Which biaxial strain in the (001) plane brings the mean nearest-neighbour distance of ZrHfO4 (P-4m2) to 2.0416 Å, give or take 0.0010 Å? The answer comes from PET-MAD-S 1.6 calculations in UPET. No values are stored for settings other than -2.25, -1.5, -0.75 and 0 %.

A first calculation at 0 % yields 2.0640 Å. So far the result is too high, and stretching a crystal usually moves its atoms apart. This points to -1.5 % as the next setting. It gives 2.0492 Å. Drawing a straight line through the last two results puts the target near -2.27 %. The closest setting on offer, -2.25 %, gives 2.0416 Å. That result is close enough to 2.0416 Å, and the search stops after three runs.

All runs from the description above are collected here in the order of execution.

```json
[
  {"strain (%)": 0, "mean nearest-neighbour distance (Å)": 2.0640},
  {"strain (%)": -1.5, "mean nearest-neighbour distance (Å)": 2.0492},
  {"strain (%)": -2.25, "mean nearest-neighbour distance (Å)": 2.0416}
]
```